Selection of crystals of four elements by formation energy

Which of 12 crystals of four elements has a formation energy of -0.991 eV/atom, to within 0.090 eV/atom? To answer this, the formation energy is calculated for individual candidates in turn, using PBE in CP2K.

For each candidate, the volume per atom is already known from previous calculations and is listed below.

```json
[
  {"candidate": "TaV2MoP4", "structure": "P-6m2", "volume per atom (Å³)": 14.38},
  {"candidate": "HfNbCN", "structure": "R3m", "volume per atom (Å³)": 11.59},
  {"candidate": "ScAlIn4N6", "structure": "Cm", "volume per atom (Å³)": 14.94},
  {"candidate": "CaScGaN2", "structure": "R3m", "volume per atom (Å³)": 14.51},
  {"candidate": "TaNb3Sb2As2", "structure": "Cm", "volume per atom (Å³)": 19.72},
  {"candidate": "GaIn5SbAs5", "structure": "P3m1", "volume per atom (Å³)": 30.04},
  {"candidate": "LaScIn2O6", "structure": "P-6m2", "volume per atom (Å³)": 15.31},
  {"candidate": "HfTiPb2O6", "structure": "P4/m", "volume per atom (Å³)": 13.38},
  {"candidate": "ZnSiBi2O6", "structure": "R3", "volume per atom (Å³)": 12.15},
  {"candidate": "Ba2TiSnO6", "structure": "Pmm2", "volume per atom (Å³)": 14.31},
  {"candidate": "AlIn2Sb2As", "structure": "P3m1", "volume per atom (Å³)": 32.23},
  {"candidate": "TiGe2SnO8", "structure": "Cmmm", "volume per atom (Å³)": 10.86}
]
```

Within crystals of four elements, earlier results show a higher formation energy for most of those with a larger volume per atom. This serves as a guide in choosing among the candidates.

The search begins with AlIn2Sb2As. Its formation energy is calculated as -0.189 eV/atom. Since the result exceeds the target, the next candidate should have a smaller volume per atom. This is GaIn5SbAs5 (30.04 Å³), which gives -0.203 eV/atom. To lower the result, the next crystal has a smaller volume per atom: TaNb3Sb2As2, at 19.72 Å³. Its calculation gives -0.335 eV/atom. With the result too high, a candidate with a smaller volume per atom is selected, namely CaScGaN2 at 14.51 Å³. It yields -1.041 eV/atom. This is the crystal in question, and no further candidates are examined.